This report tracks a search: we vary the biaxial strain in the (0001) plane for BaTiO3 (R3m) until its density reaches 6.02 g/cm³ within 0.02 g/cm³, calculating with PET-MAD-S 1.6 in UPET. We restrict the search to -1.6, -0.8, 0, +0.8 and +1.6 %, since the setup allows runs at these settings only.

The first run, at 0 %, gives 5.94 g/cm³. The last run leaves the value too low. It is known that stretching a crystal usually lowers its density. Accordingly, the next run takes -1.6 %, giving 6.11 g/cm³. By a linear estimate, the target lies at about -0.75 %. The run at -0.8 %, the nearest available setting, gives 6.02 g/cm³. With 6.02 g/cm³ at -0.8 %, we reach the target after three runs.